Problem: which of 10 crystals of space group Fm-3m that contain aluminium has a Young's modulus of 100 GPa, to within 9 GPa? We calculate the Young's modulus with MACE-MPA-0 in MACE, one candidate at a time. From earlier calculations we have the following values of volume per atom for the candidates.

\begin{tabular}{lr}
\hline
candidate & volume per atom (Å³) \\
\hline
La2AlFeO6 & 11.62 \\
Ti3Al & 16.23 \\
Mn6AlGaC2 & 11.44 \\
YScAl2O6 & 9.91 \\
LuScAl2O6 & 9.70 \\
TaAlPb2O6 & 12.54 \\
Ba2AlOsS6 & 21.98 \\
KHf2AlO6 & 14.06 \\
Ba2AlRuO6 & 12.72 \\
LuAl2BiO6 & 10.47 \\
\hline
\end{tabular}

Earlier results for crystals of space group Fm-3m that contain aluminium show that those with a larger volume per atom mostly have a lower Young's modulus. We use this to decide which candidate to try next. The first calculation, for KHf2AlO6, gives 173 GPa. That is too high, so the next candidate has a larger volume per atom: Ti3Al, with 16.23 Å³. It gives 96 GPa. The search ends here, since this is the crystal we wanted.